The question was at which pressure the lattice parameter c of NiCu4AgSn2 (R3m) would reach 21.18 Å, within 0.02 Å. Calculations with PET-OMat-S in UPET were used to answer it. No settings other than 0, 2, 4 and 8 GPa could be used for the runs.

Starting at 0 GPa, the calculation gave 21.66 Å. Because pressure usually shortens the lattice parameters, and the value up to this point was too high, 4 GPa was taken as the next setting. It yielded 21.40 Å. A straight line through the last two runs reached the target at about 7.4 GPa. The nearest available setting was 8 GPa, which gave 21.17 Å. With this value inside the tolerance, the search was complete after three runs.